## Finding the pressure that gives ZnSiN2 (P3m1) a chosen lattice parameter c

Which pressure yields a lattice parameter c of 5.183 Å (within 0.002 Å) for ZnSiN2 (P3m1)? We answer with PET-OMAD-S calculations in UPET 0.3.1. The set of possible settings consists of 0, 1.5, 3, 4.5 and 6 GPa and nothing in between.

We start at 0 GPa and obtain 5.209 Å. We know that pressure usually shortens the lattice parameters. With the current value too high, this points to 1.5 GPa, which yields 5.196 Å. The last two runs, joined by a straight line, reach the target near 3.0 GPa. The run at 3 GPa, the nearest setting, returns 5.184 Å. With this run the target 5.183 Å is met within the tolerance. The search is complete after three runs.